Calculations with PBE in SIESTA are used to determine the share of Bi replaced by Sb at which BaSrBi6 (P4/mmm) reaches a mean nearest-neighbour distance of 3.5473 Å, allowing a deviation of 0.0020 Å. Calculations are available only at 0, 16.7, 50, 83.3 and 100 %, so the answer can be given only in terms of these settings.

The first setting tried is 50 %, which gives 3.5429 Å. The value lies below the target, but one run alone cannot show which way to go, and a second run at 100 % therefore follows. It gives 3.4782 Å.

The change took the result further from the target, so the next calculation is made on the other side, at 16.7 %, and returns 3.5550 Å. At this point the search stops without success. The results for 16.7 % and 50 % enclose the target of 3.5473 Å, yet these neighbouring settings both miss the tolerance. Of the two, 50 % comes closest with 3.5429 Å, and a linear estimate between them puts the target at approximately 38 %.